## AlAuTe2 (P3m1): biaxial strain in the (0001) plane required for a given mean nearest-neighbour distance

The biaxial strain in the (0001) plane is sought at which AlAuTe2 (P3m1) has a mean nearest-neighbour distance of 2.6343 Å (tolerance 0.0020 Å). Runs are done with PBEsol in VASP. Only -3.6, -2.4, -1.2 and 0 % are available as settings for the runs.

Starting at -2.4 %, the result is 2.6252 Å. The result so far is too low, and stretching a crystal usually moves its atoms apart. On that basis the search continues with 0 %, which returns 2.6450 Å. A straight line through the two latest points meets the target near -1.3 %, so -1.2 % is chosen. Result: 2.6351 Å. This is within tolerance of the target, and the search ends.